A formation energy of -0.855 eV/atom, within 0.100 eV/atom, is the target of this search among 13 crystals of four elements. For each candidate, the formation energy is obtained from a separate vdW-DF-C09 calculation in SIESTA 5.4.2.

Earlier calculations provide the mean nearest-neighbour distance for each candidate. These values are collected below.

| candidate | structure | mean nearest-neighbour distance (Å) |
|---|---|---|
| GaSbTe2Se | R3m | 2.8645 |
| BiSbTe2Se | R3m | 3.0397 |
| Ba2LaTaO6 | R-3 | 2.1771 |
| SrLi2PbN2 | Fmmm | 2.1642 |
| Al3In3Co2Ag2 | Pm | 2.5220 |
| NbInP2Br2 | P2/m | 2.5619 |
| InSbTeSe2 | R3m | 2.8739 |
| Ta3AlCo6Ir2 | Cm | 2.4130 |
| Mo2TeSe2S | P3m1 | 2.5408 |
| AlSbAsP | R3m | 2.4021 |
| Al2Cu2SeS3 | C2 | 2.2974 |
| LaCoNiGe2 | P4/mmm | 2.5309 |
| Ba2ZrTiO6 | P4mm | 2.1418 |

For crystals of four elements, it is known from earlier results that a larger mean nearest-neighbour distance is mostly accompanied by a higher formation energy. This trend is used to select the next candidate.

1. The calculation of NbInP2Br2 is carried out first and gives -0.337 eV/atom.
2. This result is above the target, so a crystal with a smaller mean nearest-neighbour distance is taken next: Ta3AlCo6Ir2, whose mean nearest-neighbour distance is 2.4130 Å. It gives -0.280 eV/atom.
3. Contrary to expectation, Ta3AlCo6Ir2 gives a value further from the target. This indicates that the mean nearest-neighbour distance is not all that counts, and further candidates are considered. A smaller mean nearest-neighbour distance is sought in the next candidate because the last result lies above the target. This leads to Al2Cu2SeS3, with 2.2974 Å, which gives -0.884 eV/atom.

With this result inside the tolerance, the crystal is identified as the one sought, after three runs.